## Value of the biaxial strain in the (001) plane for a chosen minimum direct gap in Al2AsP (P-4m2)

The task is to find the biaxial strain in the (001) plane at which Al2AsP (P-4m2) has a minimum direct gap of 1.248 eV, within 0.020 eV, using LDA in Elk. Relaxation of the crystal structures was done first, with PBE. Calculations are available only at the following settings: -2.4, -1.2, 0, +1.2 and +2.4 %.

The run at 0 % comes first and gives 1.385 eV. This is too high, and one run does not show which way to go. A second run at −2.4 % gives 1.418 eV.

The value moved away from the target, so the next setting is +1.2 %, on the opposite side. It yields 1.303 eV. The last two runs, joined by a straight line, meet the target at about +2.9 %. The run at +2.4 %, the nearest available, gives 1.186 eV. The target of 1.248 eV falls between the results for +1.2 % and +2.4 %, which are neighbours among the available settings. Neither result is within the tolerance, so the search ends without a match. The nearest value, 1.303 eV, comes from +1.2 %, and linear interpolation places the target at about +1.8 %.